At which pressure does the band gap of Be4Te3Se (P-4m2) reach 1.487 eV, within 0.010 eV? We answer this with calculations using LDA in GPAW. The runs are limited to 0, 2, 4 and 6 GPa.

The first setting tried is 0 GPa. It yields 1.696 eV. The first run used the setting at one end of the range, and its result was too high. Only settings on one side of it are left. The next run uses 4 GPa. It gives 1.555 eV.

Draw a straight line through the last two results. It meets the target near 5.9 GPa. The closest setting we can use is 6 GPa, which gives 1.490 eV. The tolerance is met. The search took three runs in total.